With vdW-DF-cx in SIESTA 5.4.2, the volume per atom of 12 crystals of space group R3m is calculated in turn to find one within 0.4 Å³ of 20.3 Å³. The table lists the known mean atomic mass of every candidate.

```json
[
  {"candidate": "Zn2In2S5", "mean atomic mass (u)": 57.86},
  {"candidate": "LiAlBrN", "mean atomic mass (u)": 31.96},
  {"candidate": "GePbSeS", "mean atomic mass (u)": 97.72},
  {"candidate": "Al2AsP", "mean atomic mass (u)": 39.96},
  {"candidate": "BiSbSe3", "mean atomic mass (u)": 113.53},
  {"candidate": "AlCuSe2", "mean atomic mass (u)": 62.12},
  {"candidate": "Ca2Zn5O7", "mean atomic mass (u)": 37.07},
  {"candidate": "MgBe3Te2S2", "mean atomic mass (u)": 46.33},
  {"candidate": "HfSiC2", "mean atomic mass (u)": 57.65},
  {"candidate": "LiAlSe2", "mean atomic mass (u)": 47.97},
  {"candidate": "InBSbN", "mean atomic mass (u)": 65.35},
  {"candidate": "AlCuBrN", "mean atomic mass (u)": 46.11}
]
```

Earlier results for crystals of space group R3m show that those with a higher mean atomic mass mostly have a larger volume per atom. This guides the choice.

The first result, for AlCuSe2, is 22.4 Å³. The value is too high, so LiAlSe2 is tried next for its lower mean atomic mass of 47.97 u. It gives 23.3 Å³. The step to LiAlSe2 went away from the target despite the rule of thumb. Since the mean atomic mass is not all that counts, the search goes on. As the result exceeds the target, the next candidate should have a lower mean atomic mass. LiAlBrN, at 31.96 u, is chosen and yields 18.4 Å³. By a straight line through the last two points, the target lies at a mean atomic mass near 38.17 u. The closest candidate left, Ca2Zn5O7 at 37.07 u, yields 13.3 Å³. Moving to Ca2Zn5O7 took the result away from the target, so the mean atomic mass is only a rough guide. The search goes on. As the value was below the target, AlCuBrN was calculated next, having a higher mean atomic mass, 46.11 u. It gave 16.6 Å³. Too low. Moving to a higher mean atomic mass, the next candidate is MgBe3Te2S2 (46.33 u), which yields 20.5 Å³. That meets the target of 20.3 Å³, and the search stops after six runs.